# Choice of biaxial strain in the (001) plane for a set density of Mg2GeS2O2 (Cm)

Which biaxial strain in the (001) plane gives Mg2GeS2O2 (Cm) a density of 3.23 g/cm³? The tolerance is 0.01 g/cm³. Runs with MACE-MPA-0 in MACE 0.3.16 settle this. The permitted settings are -1.2, 0, +1.2 and +2.4 %. Runs at other settings are not possible.

Starting at 0 % gives a value of 3.29 g/cm³.

The value so far is too high. It is known that stretching a crystal usually lowers its density. The next setting is chosen on the side this points to. That setting is +1.2 %. It gives 3.23 g/cm³. The tolerance is met. The search is complete after two runs.